One at a time, 12 crystals that contain aluminium are calculated with AM05 in SIESTA until one gives an elastic constant C12 of 114.2 GPa within 4.0 GPa.

Previously calculated values of the formation energy for all candidates are collected in the table that follows.

| candidate | structure | formation energy (eV/atom) |
|---|---|---|
| AlSb | wurtzite | -0.098 |
| AlCo | CsCl type | -0.635 |
| ScAlN2 | R-3m | -1.779 |
| LiAlSi | half-Heusler | -0.161 |
| ScAlN2 | P4/mmm | -1.645 |
| AlN | wurtzite | -1.495 |
| AlNi | R-3m | -0.415 |
| AlGaSbAs | P3m1 | -0.231 |
| LiAlSn | half-Heusler | -0.139 |
| Al5AuS8 | F-43m | -0.903 |
| AlB3P4 | P-43m | -0.225 |
| Ba2TaAlO6 | Fm-3m | -3.113 |

For crystals that contain aluminium, earlier results show that a higher formation energy mostly goes with a lower elastic constant C12. This trend guides the choice of the next candidate. We begin with ScAlN2 (P4/mmm), obtaining 57.8 GPa. Since the value is too low, Ba2TaAlO6 is tried next, having a lower formation energy of -3.113 eV/atom. It yields 118.5 GPa. Next is ScAlN2 (R-3m), whose formation energy of -1.779 eV/atom is higher. Its result is 116.7 GPa. Since this agrees with the target of 114.2 GPa, the search ends with this crystal.